**Determination of the biaxial strain in the (0001) plane at which SnS2 (CdI2 type) attains a target density**

We searched for the biaxial strain in the (0001) plane that brought the density of SnS2 (CdI2 type) to 4.661 g/cm³, within 0.004 g/cm³, using LDA calculations performed with SIESTA 5.4.2. The grid of settings comprised -0.8, 0, +0.8 and +1.6 % only.

Starting at 0 %, we obtained 4.687 g/cm³. The value obtained so far was too high. Since stretching a crystal usually lowers its density, the next run used +1.6 %, which gave 4.635 g/cm³. From the last two points, a linear estimate put the target at roughly +0.80 %. The closest setting, +0.8 %, was used next and gave 4.659 g/cm³. The value was within the tolerance, and the search was complete after three runs.